At which pressure does the density of KZr2BiO6 (Pmm2) reach 6.134 g/cm³, within 0.020 g/cm³? This section answers the question with PBE calculations in VASP 6.6.1. The runs can only be made at the following settings: 0, 2.5, 5 and 10 GPa.

At 0 GPa, the first run gives a value of 5.897 g/cm³. We know that pressure raises the density. With the current value too low, this points to 5 GPa as the next setting, which gives 6.130 g/cm³. This is within the tolerance, so the search ends after two runs.